# Finding the biaxial strain in its plane that gives ZrHfSeS3O2 (single layer) a chosen band gap

The goal here is to find the biaxial strain in its plane at which ZrHfSeS3O2 (single layer) has a band gap of 1.9 eV, within 0.1 eV. We answer this with HSEsol, using VASP. Note the two steps: the structures were relaxed with PBE, and the properties were calculated afterwards with a different method. Calculations are available at -2, -1, 0, +1 and +2 % and at no other settings.

The search begins with a run at 0 %, which gives 2.3 eV.

This is too high, and a single run does not show which way to go. So a second run is made at +2 %. It gives 2.5 eV.

That step moved away from the target. We therefore go to the other side, to −1 %, which gives 2.1 eV.

Following a straight line through the last two points, the target should lie near −2.5 %. So the next run is at −2 %, the closest setting, and gives 1.9 eV.

With this result close enough to 1.9 eV, the search ends after four runs.

The table below lists all the runs described above, in the order in which they were carried out.

```
strain (%)  band gap (eV)
0                     2.3
2                     2.5
−1                    2.1
−2                    1.9
```